A crystal with a formation energy of -1.13 eV/atom, within a tolerance of 0.04 eV/atom, is sought among 13 crystals that contain sulfur. Calculations are performed one crystal at a time, with PET-OMAD-S in UPET. The mean atomic mass is known for all candidates, as shown in the table.

<table>
<tr><th>candidate</th><th>structure</th><th>mean atomic mass (u)</th></tr>
<tr><td>LaYS3</td><td>P3m1</td><td>64.8</td></tr>
<tr><td>MgPbSeS</td><td>P3m1</td><td>85.6</td></tr>
<tr><td>GaAgSnS4</td><td>I-4</td><td>60.6</td></tr>
<tr><td>ZnAl4As4S</td><td>R3m</td><td>50.5</td></tr>
<tr><td>Hg4Te2SeS</td><td>R3m</td><td>146.1</td></tr>
<tr><td>Mg5CdTe3S3</td><td>P3m1</td><td>59.4</td></tr>
<tr><td>MgAl4CdS8</td><td>F-43m</td><td>35.8</td></tr>
<tr><td>Sc2GeS4</td><td>Cccm</td><td>41.5</td></tr>
<tr><td>Mg3BeSeS3</td><td>R3m</td><td>32.1</td></tr>
<tr><td>Na2BiSbSeS3</td><td>Pmm2</td><td>69.0</td></tr>
<tr><td>Ca3Nb4Pb3S16</td><td>C2/m</td><td>62.6</td></tr>
<tr><td>Ag5PS4Cl2</td><td>Amm2</td><td>64.1</td></tr>
<tr><td>CdPbS2</td><td>P4/mmm</td><td>95.9</td></tr>
</table>

The choice of candidates is guided by earlier results for crystals that contain sulfur, in which a higher mean atomic mass mostly goes with a higher formation energy.

ZnAl4As4S was calculated first and yielded -0.50 eV/atom. Since the value was above the target, Mg3BeSeS3 was tried next, with a lower mean atomic mass of 32.1 u. The result was -1.19 eV/atom. Joining the last two results by a straight line, the target corresponds to a mean atomic mass of approximately 33.7 u. The calculation for MgAl4CdS8, the nearest remaining candidate at 35.8 u, gave -1.12 eV/atom. This is within the tolerance of the target, so this crystal is the one sought, and the search was ended after three runs.